**Search over biaxial strain in the (0001) plane for a specified volume per atom of TiSe2 (CdI2 type)**

We require the biaxial strain in the (0001) plane that brings the volume per atom of TiSe2 (CdI2 type) to 20.339 Å³ (tolerance 0.030 Å³). Runs were made with VASP 6.6.1 at the PBE+D3(BJ) level. Calculations can only be run at the following settings: -1, -0.5, 0, +0.5 and +1 %.

At −1 % the result is 20.195 Å³.

With the current result too low, the search moves to −0.5 %, because stretching a crystal usually gives it more volume. The new value is 20.344 Å³.

The value falls within tolerance, which concludes the search after two runs.